Finding the thickness of a film with (110) faces that gives ZnS (zinc blende) a set electron affinity

We calculate the electron affinity of ZnS (zinc blende) with LDA in CP2K at several values of the thickness of a film with (110) faces until it equals 3.82 eV within 0.03 eV. Before these calculations, the structures were relaxed using PBEsol. Only the settings 3.8, 7.6, 11.4 and 15.1 Å are available for runs.

The run at 7.6 Å comes out at 3.68 eV.

Too low, so a probe at 11.4 Å follows and gives 3.80 eV. This is within the tolerance of the target, so the search ends.